Target: a density of 4.01 g/cm³ ± 0.05 g/cm³ for HfTi3O8 (Cmmm). Parameter varied: share of O replaced by S. Method: SevenNet-l3i5, SevenNet. The protocol allows calculations at 0, 25, 50, 87.5 and 100 % and at no intermediate or further settings.

First setting: 0 %. Result: 5.56 g/cm³. The first run used an end setting of the range and its result was too high, so only settings on one side remain. The next is 50 %, which gives 4.69 g/cm³. Drawing a straight line through the two latest results puts the target near 89 %, so the next run is at 87.5 %. It gives 3.99 g/cm³. At 87.5 %, with 3.99 g/cm³, the target is met. The search took three runs.